r2SCAN calculations in VASP are used to find the biaxial strain in the (001) plane at which IrRuO4 (P2_1/c) has a volume per atom of 9.33 Å³, to within 0.02 Å³. Runs are limited to -4.5, -3, -1.5 and 0 %.

Run 1 at 0 % yields 9.64 Å³.

Current value: too high. It is known that stretching a crystal usually gives it more volume. This points to -3 % as the next setting, and it gives 9.33 Å³.

That is near enough to 9.33 Å³, so the search ends after two runs.